## Finding the pressure that gives CaZrO3 (cubic perovskite) a chosen mean nearest-neighbour distance

This search asks which pressure gives CaZrO3 (cubic perovskite) a mean nearest-neighbour distance of 2.2236 Å, with a tolerance of 0.0010 Å. The answer comes from a series of calculations with r2SCAN in VASP 6.6.1. Only 0, 1.5, 3 and 4.5 GPa are available as settings for the runs, and any answer must be chosen from among them.

At 1.5 GPa, the starting point of the search, the result is 2.2210 Å. With a value that is too low, we can use what physics tells us to pick the next setting. In this case pressure usually brings the atoms closer together, which points toward 0 GPa, and that setting gives 2.2274 Å. Since 0 GPa and 1.5 GPa are neighbours and the target 2.2236 Å lies between their results, there is nothing left to try, and neither result is close enough. The best we can offer is 1.5 GPa, with 2.2210 Å. A straight line through the two results reaches the target at roughly 0.9 GPa.